On the pressure required for a specified lattice parameter c in GeSnTeS (P4/mmm)

The aim is to determine the pressure at which the lattice parameter c of GeSnTeS (P4/mmm) reaches 5.848 Å to within 0.005 Å. The question is addressed through calculations with LDA in CP2K. Runs were possible at 0, 1, 2 and 3 GPa only, and the discussion below is confined to these settings.

The first calculation, at 0 GPa, gives 5.911 Å. At 2 GPa, the calculation gives 5.845 Å. This setting was selected because the preceding value was too high and because pressure usually shortens the lattice parameters. The target is reached at 2 GPa, with a value of 5.845 Å, after two runs. An interpolation between the runs places the exact value of 5.848 Å at approximately 1.91 GPa.